## Screening crystals of three elements for a target shear modulus

Among 13 crystals of three elements, the workflow seeks one with a shear modulus within 4 GPa of 82 GPa, calculating the shear modulus with PBE in SIESTA for one candidate at a time. The volume per atom of every candidate is known from earlier calculations and is listed below.

| candidate | structure | volume per atom (Å³) |
|---|---|---|
| Sc3InN4 | Pm-3m | 12.029 |
| CdZnS2 | Pmc2_1 | 22.752 |
| CaTiO3 | cubic perovskite | 11.762 |
| TiSiC2 | R3m | 11.968 |
| BaInAs | P3m1 | 33.914 |
| Al3As2P | I-4m2 | 22.940 |
| MgIr2O4 | spinel | 11.981 |
| HgCdTe2 | P-4m2 | 35.812 |
| Rb2MnF6 | Fm-3m | 17.720 |
| BaCd2Sb2 | P-3m1 | 32.738 |
| NbCoRu2 | P4/mmm | 13.935 |
| Cd4Se3S | P-43m | 28.980 |
| HgRu2Si | P4/mmm | 15.069 |

Earlier results for crystals of three elements indicate that those with a larger volume per atom mostly have a lower shear modulus, and the search uses this. Run 1: Al3As2P, giving 42 GPa. Too low. A candidate with a smaller volume per atom is next, NbCoRu2 (13.935 Å³), which gives 120 GPa. A straight line through the last two results puts the target at a volume per atom of about 18.322 Å³. Of the remaining candidates, Rb2MnF6 comes nearest (17.720 Å³) and gives 8 GPa. The linear estimate from the last two results is a volume per atom of about 15.219 Å³. The closest candidate left is HgRu2Si, at 15.069 Å³, which gives 83 GPa. This is the crystal being looked for. The search ends after four runs.